## Tuning the mean nearest-neighbour distance of W3TeS5 (single layer) by biaxial strain in its plane

For W3TeS5 (single layer), we want the biaxial strain in its plane at which its mean nearest-neighbour distance equals 2.4291 Å within 0.0010 Å. Runs with Stillinger-Weber in LAMMPS settle this. Only the settings -0.75, 0, +0.75 and +1.5 % were available for the calculations.

At 0 %, the first calculation gives 2.4189 Å. The value so far is too low. Since stretching a crystal usually moves its atoms apart, the next setting should lie on the side that corrects this, so we try +0.75 %, which gives 2.4284 Å. That is close enough to the target of 2.4291 Å, and the search stops after two runs.